Share of Si replaced by Ge that gives V2CoNiSi2 (P-4m2) the wanted volume per atom

At which share of Si replaced by Ge does the volume per atom of V2CoNiSi2 (P-4m2) come to 13.496 Å³? The answer is found by calculations with PBE in the unnamed plane-wave code. A deviation of up to 0.040 Å³ is accepted. Calculations are restricted to the settings 0, 25, 50, 75 and 100 %.

A first calculation is made at 50 %. It returns 13.848 Å³. The result lies above the target. The direction of change is not yet known. The next run, at 0 %, gives 13.472 Å³. The result matches the target of 13.496 Å³ within the tolerance. No further runs are needed. Interpolation gives about 3.2 % as the setting for exactly 13.496 Å³.